Searching crystals that contain niobium for a wanted formation energy

Suppose we need a formation energy of −0.6318 eV/atom, within 0.0700 eV/atom, and have 11 crystals that contain niobium to choose from. Using PBEsol in Quantum ESPRESSO, we calculate the formation energy of one candidate after another.

Earlier calculations give the mean nearest-neighbour distance of each candidate:

| candidate | structure | mean nearest-neighbour distance (Å) |
|---|---|---|
| ZrNb3 | Cmmm | 2.7945 |
| TaNb4P5 | C2/m | 2.4616 |
| NbS2 | I4_1/a | 2.3565 |
| TiNbMo2 | Heusler | 2.7365 |
| Nb2AsC | P6_3/mmc | 2.3233 |
| NbSbCS | Imm2 | 2.3456 |
| Hf2NbN3 | Immm | 2.2134 |
| Ta3NbC4 | C2/m | 2.2169 |
| Ca2NbFeO6 | P4/mmm | 2.0423 |
| Hf2Nb2VN5 | I4/mmm | 2.1174 |
| Nb6InSn | P-4m2 | 2.6905 |

In earlier results for crystals that contain niobium, the formation energy mostly rises with the mean nearest-neighbour distance, so a larger mean nearest-neighbour distance points to a higher formation energy. This guides our choice.

The first candidate is Ca2NbFeO6, with a formation energy of −2.5617 eV/atom. That is too low, so the next crystal should have a larger mean nearest-neighbour distance: Nb6InSn, with 2.6905 Å. It gives −0.1186 eV/atom. The result is above the target, so we move to a smaller mean nearest-neighbour distance. The crystal NbS2, at 2.3565 Å, gives −0.9579 eV/atom. A straight line through the last two results puts the target at a mean nearest-neighbour distance of about 2.4863 Å. Of the crystals left, TaNb4P5 (2.4616 Å) comes nearest, and it gives −0.6739 eV/atom. That is close enough to the target of −0.6318 eV/atom, so this crystal is the answer.